## Finding the thickness of a film with (100) faces that gives Si3Pb2C5 (C2) a chosen electron affinity

Calculations with PBE in CP2K 2026.2 locate the thickness of a film with (100) faces at which the electron affinity of Si3Pb2C5 (C2) comes to 3.09 eV, accepting a deviation of 0.01 eV. We compute this quantity only at 3.7, 7.5, 11.2 and 15 Å.

A first calculation at 3.7 Å gives 3.68 eV. The search starts at one end of the range, where the value turns out too high. The remaining settings all lie on one side, and the run with 7.5 Å returns 3.33 eV. Moving further, to 11.2 Å, gives 3.09 eV, as the previous step went the right way but stopped short of the target. This run satisfies the tolerance and completes the search.